For InSi (I-4m2), we searched for the pressure that brings the Fermi velocity to 10.501 ×10⁵ m/s, allowing a deviation of 0.010 ×10⁵ m/s, using PBE as implemented in GPAW. We used structures that had previously been relaxed with PBEsol. Runs are available at 0, 0.5, 1, 1.5 and 2 GPa and at no other settings.

Our first calculation was done at 0 GPa. It yields 10.310 ×10⁵ m/s. Because the first run was already at a limit of the range and came out too low, the remaining choices all fall on one side. 0.5 GPa was next in line and produced 10.360 ×10⁵ m/s. A straight line through the last two runs reaches the target at about 1.91 GPa. The nearest available setting is 2 GPa, which gives 10.503 ×10⁵ m/s. This is within the tolerance of the target value, so the search ends here after three runs.